**Finding the strain along [0001] under uniaxial stress at which Li2TaNbO6 (R3) reaches a target effective hole mass**

Problem: for Li2TaNbO6 (R3), which strain along [0001] under uniaxial stress brings the effective hole mass to 1.842 mₑ within 0.008 mₑ? Each trial is a PBE calculation in VASP. Only the settings 0, +1, +2 and +3 % can be used for runs.

At +2 %, the first run gives 1.803 mₑ. Too low. A single run does not tell the direction, so we try +3 % as well and get 1.753 mₑ. A straight line through the last two runs reaches the target at about +1.2 %. The nearest available setting is +1 %, which gives 1.843 mₑ. This is within the tolerance, and the search stops here, after three runs.

The following table summarizes every run described above, in order.

```
strain (%)  hole mass (mₑ)
2                    1.803
3                    1.753
1                    1.843
```